The question is which strain along [010] under uniaxial stress gives ZrSi2N4 (Pm) a minimum direct gap of 2.161 eV, to within 0.020 eV, and it is answered by PBE calculations in VASP. Calculations are available only at -3.6, -2.4, -1.2 and 0 %, so the answer has to be chosen from among these settings.

We begin at -3.6 % and obtain 1.872 eV. We started at one end of the available settings, and the value there is too low. Only the settings on the opposite side can help, so the next run uses -1.2 % and yields 2.155 eV. This meets the target of 2.161 eV within the tolerance, which ends the search.